A crystal with a set formation energy among crystals that contain vanadium

Candidates: 9 crystals that contain vanadium. Wanted: a formation energy of -1.456 eV/atom, tolerance 0.060 eV/atom. The formation energy is computed candidate by candidate with PBE in VASP 6.6.1.

Candidates and their known mean atomic mass:

```
candidate  structure  mean atomic mass (u)
VH         rock salt                  26.0
ScVW            Imma                  93.2
TiV2CN2        P-6m2                  31.6
VWN2            Pmma                  65.7
HfTi4V2N7        R3m                  40.7
VAl3O6            R3                  22.8
VFe2Ni          R-3m                  55.3
VGe2SbO6        Amm2                  41.4
Ba2VAlS6      P4/mmm                  54.5
```

Earlier results for crystals that contain vanadium show a trend. Those with a higher mean atomic mass mostly have a higher formation energy. This guides the choice of the next candidate.

The first candidate is VAl3O6. Its formation energy comes out as -2.774 eV/atom.

The result is below the target. VFe2Ni has a higher mean atomic mass (55.3 u) and is tried next. It gives -0.101 eV/atom.

Drawing a straight line through the last two results gives a mean atomic mass of about 38.8 u. HfTi4V2N7, at 40.7 u, is the nearest candidate left. Its result is -1.501 eV/atom.

The target was -1.456 eV/atom. This crystal meets it. No further candidates are needed.